**Adjustment of share of Zn replaced by Mg to reach the required density of ZnS (zinc blende)**

The objective was a density of 2.12 g/cm³ (tolerance 0.10 g/cm³) for ZnS (zinc blende), adjusted through the share of Zn replaced by Mg. Runs were done in UPET 0.3.1 with PET-OMAD-S. Only the settings 0, 25, 50, 75 and 100 % were available for runs.

A first calculation at 50 % returned 3.06 g/cm³. This was too high. With only one run, the direction was not yet known, so a second run was made at 0 %. It gave 4.21 g/cm³. The last two runs, joined by a straight line, indicated about 91 %. At 100 %, the closest available, the result was 2.08 g/cm³. This was within the tolerance, and the search ended after three runs.